We search for the biaxial strain in the (100) plane that brings the in-plane stress of SnSiO4 (P2) to −0.57 GPa ± 0.10 GPa, using PBE+D3(BJ) in CP2K 2026.2. Only -1.6, -0.8, +0.8 and +1.6 % can be used as settings for the runs.

At −1.6 %, the first calculation yields −1.09 GPa. The current value is too low. It is known that more stretching needs more tensile stress. Accordingly, +0.8 % comes next and yields 0.49 GPa. The last two runs, joined by a straight line, point to about −0.81 %. At −0.8 %, the nearest setting available, the result is −0.53 GPa. With the result this close to −0.57 GPa, within the tolerance, no further runs are needed. The search took three runs.

Below is a list of all runs, from first to last.

| strain (%) | in-plane stress (GPa) |
|---|---|
| −1.6 | −1.09 |
| 0.8 | 0.49 |
| −0.8 | −0.53 |